Here we ask which of 11 crystals of space group I4mm comes within 0.020 Å of a mean nearest-neighbour distance of 2.046 Å. Calculations with PBEsol in the unnamed plane-wave code are run for one candidate after another. Here is the mean atomic mass of each candidate, known before the search begins.

| candidate | mean atomic mass (u) |
|---|---|
| Sr2Ca2BiSbO | 86.02 |
| Y2Bi3SbBr2O8 | 75.89 |
| CdIrSi3 | 77.78 |
| TaWGe | 145.81 |
| TaVS5 | 56.03 |
| BaPtSi3 | 83.33 |
| CaIrSi3 | 63.31 |
| Cu2AuPdSn2 | 111.32 |
| SrCdRuO4 | 52.16 |
| BaCu4Pb3Te8 | 127.12 |
| LaGdCuO4 | 60.53 |

When choosing among crystals of space group I4mm, it helps that a higher mean atomic mass has mostly gone with a larger mean nearest-neighbour distance in earlier results for such crystals. We let this guide the search.

1. The first candidate is CdIrSi3, and its mean nearest-neighbour distance comes out at 2.509 Å.
2. The result is above the target. We therefore move to a lower mean atomic mass and try SrCdRuO4 (52.16 u), which gives 2.051 Å.

This is the crystal that meets the target, found after two runs.